Here we search for the pressure that gives TiSiO4 (P2/c) a volume per atom of 9.248 Å³, within 0.030 Å³, using PBEsol in VASP 6.6.1. The choice is limited to 0, 4, 8 and 16 GPa, the only settings at which runs can be made.

At 0 GPa, the first result is 9.932 Å³. The current value is too high. Since pressure lowers the volume per atom, we choose 4 GPa, and the result is 9.741 Å³.

A linear estimate from the last two runs points to about 14.3 GPa, so we run at 16 GPa, the closest setting, and get 9.239 Å³. This meets the target within the tolerance, and the search ends.